Goal of this search: a maximum zone-centre phonon frequency without LO shift of 362.52 cm⁻¹ for ZrTiS4 (P3m1), with a tolerance of 0.50 cm⁻¹. The setting varied is strain along [11-20] under uniaxial stress. Calculations use PBE+D3(BJ) in VASP 6.6.1. We may pick from -1.5, -0.75, 0, +0.75 and +1.5 %. No other setting can be run.

The first run, at 0 %, gives 365.02 cm⁻¹.

Above target. To learn which way to move, a second run is made at -1.5 %. It gives 369.90 cm⁻¹.

The linear estimate from the last two runs is +0.77 %. Nearest to that is +0.75 %, which gives 362.68 cm⁻¹.

The result matches 362.52 cm⁻¹ within the tolerance. We stop here.

The table below lists every run described above, in the order in which it was made.

| strain (%) | max. phonon at Γ, no LO shift (cm⁻¹) |
|---|---|
| 0 | 365.02 |
| -1.5 | 369.90 |
| 0.75 | 362.68 |